## Reaching a target ionisation energy in GaP (zinc blende) through the thickness of a film with (110) faces

The question is at which thickness of a film with (110) faces the ionisation energy of GaP (zinc blende) reaches 6.160 eV, within 0.004 eV. I answered it with PBE0@PBE calculations in GPAW. Before these calculations, the structures had been relaxed with PBE. Runs are restricted to the following settings: 5.8, 7.8, 9.7 and 11.7 Å.

The first run is at 9.7 Å and gives 6.110 eV. That is too low, and one run does not show which way to go, so the second run is at 7.8 Å. It gives 6.163 eV. With this result inside the tolerance, the search is complete after two runs.